### Adjusting share of Pt replaced by Pd to reach a target volume per atom in La3Pt2 (R-3)

The aim is to find the share of Pt replaced by Pd at which the volume per atom of La3Pt2 (R-3) reaches 28.147 Å³, within 0.010 Å³, using r2SCAN calculations in VASP 6.6.1. We can run the calculations at 0, 33.3, 66.7, 83.3 and 100 %, and at no other settings.

The search begins at 66.7 %, which gives 28.077 Å³. That is too low, and one run does not show which way to go, so a second run follows at 33.3 %. It gives 28.003 Å³. From the last two runs, a straight line puts the target at about 98 %. Closest to that is 100 %, with a result of 28.152 Å³. Being within the tolerance, this result concludes the search.